### Matching a target density within a set of crystals of space group R-3m that contain oxygen

In this exercise, we search 12 crystals of space group R-3m that contain oxygen for one with a density of 10.7 g/cm³, to within 0.5 g/cm³. Each candidate is calculated separately with PBE in the unnamed plane-wave code.

We already know the mean atomic mass of all candidates. They are listed below.

| candidate | mean atomic mass (u) |
|---|---|
| Mg5O | 22.92 |
| Sn2TeO3 | 68.84 |
| Ge2SbO3 | 52.50 |
| Sb3O2 | 79.46 |
| Zn6O | 58.33 |
| W2O | 127.89 |
| K3AlO2 | 29.38 |
| Hf4N2O | 108.28 |
| Ga3O4 | 39.02 |
| In3O2 | 75.29 |
| Sc2Ta3O | 108.13 |
| Ga3O2 | 48.23 |

Earlier results for crystals of space group R-3m that contain oxygen show that those with a higher mean atomic mass mostly have a higher density. We use this to guide the choice.

For Mg5O, our first candidate, the calculation gives 2.0 g/cm³. That is too low, so the next candidate should have a higher mean atomic mass: Sb3O2, with 79.46 u. It gives 6.3 g/cm³. We need a higher result, which points to a higher mean atomic mass. Hf4N2O, with 108.28 u, gives 13.3 g/cm³. A straight line through the last two results puts the target at a mean atomic mass of about 97.58 u. Of the remaining candidates, Sc2Ta3O (108.13 u) comes nearest, and it gives 10.6 g/cm³. The result is within the tolerance, and this crystal is the one the search was after.